# Finding a crystal with a chosen minimum direct gap among crystals that contain iodine

We have 11 crystals that contain iodine, and we want to find one with a minimum direct gap of 2.69 eV, within 0.07 eV. The minimum direct gap is calculated with rev-vdW-DF2 in VASP, one candidate at a time.

Earlier calculations give us the formation energy of every candidate. These values are collected in the following table.

| candidate | formation energy (eV/atom) |
|---|---|
| Ge3I4Br2 (P-3m1) | -0.696 |
| ZnPb2I6 (P3m1) | -0.853 |
| YbGePI (R3m) | -0.986 |
| PbICl (Pnma) | -1.140 |
| GeBi2P2I2 (R-3m) | -0.225 |
| TlI (CsCl type) | -0.856 |
| MgZnI4 (P2/m) | -1.078 |
| Ag2PbSbI (P3m1) | -0.116 |
| CdSnI4 (C2/m) | -0.835 |
| Ge2SbSe2I3 (Cmcm) | -0.399 |
| In2ICl (Amm2) | -0.809 |

Earlier calculations on crystals that contain iodine show a trend that guides our choice: crystals of this kind with a higher formation energy mostly have a smaller minimum direct gap. We start with Ge2SbSe2I3, whose minimum direct gap comes out as 0.90 eV. Too low, so next comes MgZnI4 with a lower formation energy of -1.078 eV/atom, giving 2.24 eV. Since the value is too low, a crystal with a lower formation energy is chosen next. This is PbICl, with -1.140 eV/atom, and it gives 2.74 eV. Because this result is within the tolerance, this crystal is the one we were looking for.